We want to find, among 10 crystals of space group P2/m, one whose density is 3.704 g/cm³ to within 0.200 g/cm³. Each candidate is calculated in turn with PBE+D3(BJ) in VASP.

The mean atomic mass is already known for every candidate and is listed below.

```
candidate   mean atomic mass (u)
HfVTe4                     123.3
NbVSn2S8                    53.1
ZrHf2TiTe8                 126.4
ScTaSb2Cl2                  90.1
TaSnSe2S2                   87.0
Bi2Se2S                    121.6
ZrHfTe2Se2                 113.8
ZrSnTe4                    120.1
ZnCdCl4                     53.3
CaMgCl4                     34.4
```

To pick candidates, we rely on what earlier results for crystals of space group P2/m show: those with a higher mean atomic mass mostly also have a higher density. The search begins with CaMgCl4, at 2.304 g/cm³. Below target. A candidate with a higher mean atomic mass is taken: ZnCdCl4, mean atomic mass = 53.3 u, giving 3.811 g/cm³. Since the result agrees with the target value, 3.704 g/cm³, within the tolerance, this is the crystal we wanted.